At what biaxial strain in the (0001) plane does the density of SiGe4Sn3 (R3) reach 5.44 g/cm³ within 0.01 g/cm³? Runs with PBE in GPAW settle this. Calculations are available only at -1, 0, +1 and +2 %, so the answer must be chosen from these settings.

The first run, at 0 %, gives 5.58 g/cm³.

Because stretching a crystal usually lowers its density, a value that is too high calls for a move to +2 %. That setting gives 5.44 g/cm³. The target of 5.44 g/cm³ is thereby reached within the tolerance, after two runs in total.